Finding the biaxial strain in the (0001) plane that gives BN (P-6m2) a set volume per atom

We calculate the volume per atom of BN (P-6m2) with r2SCAN+rVV10 in VASP at several values of the biaxial strain in the (0001) plane until it equals 8.454 Å³ within 0.020 Å³. Runs can be made at -2.4, -1.6, -0.8 and 0 % only.

At 0 %: 8.742 Å³. Value too high. Since stretching a crystal usually gives it more volume, next: −0.8 %, giving 8.596 Å³.

A linear estimate puts the target at about −1.58 %, so −1.6 % is next and gives 8.452 Å³. This lies within the tolerance. Done after three runs.